Which of 14 crystals of four elements has an effective electron mass of 0.334 mₑ, within 0.020 mₑ? To find out, the effective electron mass is calculated with PBE+D3(BJ) in CP2K, one candidate at a time.

The table below gathers the band gap of each candidate, taken from earlier calculations.

| candidate | structure | band gap (eV) |
|---|---|---|
| SrCaPI | Pmm2 | 0.735 |
| MgZn2Cd2Te5 | R3m | 0.781 |
| SiGeSn2O8 | C2 | 2.610 |
| Cs5KTe2H2 | I4/mmm | 1.917 |
| Na2LiN3O6 | Imm2 | 2.224 |
| Ag2SnPbSe4 | I-4 | 0.459 |
| Al3Ga3SbAs5 | Cm | 0.525 |
| SrCuBiSe3 | Cmcm | 1.284 |
| CuSbBr2F2 | Pmn2_1 | 0.784 |
| Al3InAs2P2 | Pm | 1.048 |
| MgZn2CdTe4 | Cm | 1.096 |
| Zn4Te2SeS | Pm | 0.340 |
| ZnCdTeSe | P-4m2 | 0.597 |
| MgZn2Cd2S5 | R3m | 1.424 |

For crystals of four elements, previous calculations show that those with a larger band gap usually also have a larger effective electron mass, and the search makes use of this trend.

The search starts with Al3Ga3SbAs5, which gives 0.066 mₑ. The result falls short, which calls for a crystal with a larger band gap. The choice falls on SrCaPI, at 0.735 eV, and the calculation gives 0.318 mₑ. This result is close enough to the target of 0.334 mₑ, which makes this crystal the one sought.